Finding the strain along [001] under uniaxial stress that gives ScAlO3 (Cm) a chosen mean nearest-neighbour distance

Which strain along [001] under uniaxial stress gives ScAlO3 (Cm) a mean nearest-neighbour distance of 1.861 Å? The tolerance is 0.001 Å. Runs with PBEsol in VASP settle this. Each run must use one of the settings -3.6, -2.4, -1.2 and 0 %.

Starting at 0 % gives a value of 1.866 Å.

It is known that stretching a crystal usually moves its atoms apart. The value reached so far is too high. The next run therefore uses -2.4 %. Its result is 1.858 Å.

A linear estimate from the last two runs puts the target near -1.5 %. The run is made at -1.2 %, the closest setting. The result is 1.862 Å.

This is close enough to the target. No further runs are needed.